The question is which of 10 crystals that contain magnesium has a minimum direct gap of 5.38 eV, within 0.20 eV. The minimum direct gap is calculated with TPSS in VASP 6.6.1, one candidate at a time. Before these calculations, all structures had been relaxed with PBEsol.

The table below gives the known mean atomic mass of every candidate.

| candidate | mean atomic mass (u) |
|---|---|
| Mg5Cd3S8 (P222) | 44.7 |
| MgZrAl4N6 (Cm) | 25.6 |
| MgSiO3 (R-3) | 20.1 |
| Mg2SiGeO6 (Cm) | 24.5 |
| MgZn2In2O6 (R3m) | 43.7 |
| LaMg2TaO6 (C2/m) | 46.4 |
| MgTiO3 (R-3) | 24.0 |
| MgCd5Te6 (P3m1) | 112.7 |
| Mg2Zn3O5 (I-4m2) | 32.5 |
| Mg2SiSnN4 (I-4) | 31.4 |

For crystals that contain magnesium, earlier data link mean atomic mass and minimum direct gap in opposite directions. A higher mean atomic mass mostly comes with a smaller minimum direct gap. The search follows this link. The search starts with MgSiO3. The result is 6.26 eV. The last result is too high. A higher mean atomic mass should help, so Mg2Zn3O5 (32.5 u) is calculated. It gives 1.45 eV. The last two results, joined by a straight line, suggest a mean atomic mass of about 22.4 u. MgTiO3 is nearest among those left, at 24.0 u. It gives 3.76 eV. The search ends here without a match. Based on the results so far and the rule that guided the search, the wanted crystal should have a mean atomic mass between 20.1 u and 24.0 u. None of the untried candidates falls in that range. The closest result was that of MgSiO3, at 6.26 eV.